**Finding the share of Ga replaced by Al that gives GaP (zinc blende) the wanted lattice parameter a**

At which share of Ga replaced by Al does the lattice parameter a of GaP (zinc blende) reach 5.4710 Å, within 0.0010 Å? We answer this with PET-MAD-S 1.6 calculations in UPET. Only 0, 25, 50, 75 and 100 % are available as settings for the runs.

We begin with 100 %, which gives 5.4764 Å. Our first run sits at an extreme setting, and its value comes out too high. Only settings on one side remain, so we try 75 % next, which gives 5.4703 Å.

With this result inside the tolerance, the search is complete. An interpolation between the runs gives about 77.9 % for exactly 5.4710 Å.